Target: a mean nearest-neighbour distance of 2.639 Å, within 0.030 Å. Candidates: 13 crystals of four elements. Method: r2SCAN in VASP, one candidate per run.

The mean atomic mass of each candidate is already known and is listed below.

| candidate | mean atomic mass (u) |
|---|---|
| Hf4AlGaPt2 (Pmmm) | 150 |
| Si7Ge2SnC2 (Cm) | 40 |
| Sr2CdGeO5 (Pmm2) | 49 |
| YScAl2N4 (Cm) | 30 |
| MgZnSiO4 (C2/m) | 26 |
| Ti4AlCoN2 (P-6m2) | 38 |
| LiTa2AgO6 (Cmmm) | 57 |
| Al3WMo2O12 (C2/m) | 36 |
| KHf2AsO6 (Amm2) | 57 |
| Mg6WSeO12 (R-3) | 30 |
| Zr3Ta3Mo2Si4 (Amm2) | 93 |
| AlGa3In2As6 (Cm) | 76 |
| TiAlBi2O6 (P4/mmm) | 59 |

In earlier results for crystals of four elements, mean atomic mass and mean nearest-neighbour distance mostly increase together. Candidates are chosen accordingly. Starting with TiAlBi2O6, the result is 2.056 Å. Below target. Next is Hf4AlGaPt2, with a higher mean atomic mass (150 u). Result: 2.880 Å. The result exceeds the target. The next candidate has a lower mean atomic mass: Zr3Ta3Mo2Si4 (93 u), which gives 2.628 Å. The result matches the target, which identifies this crystal as the one sought and ends the search.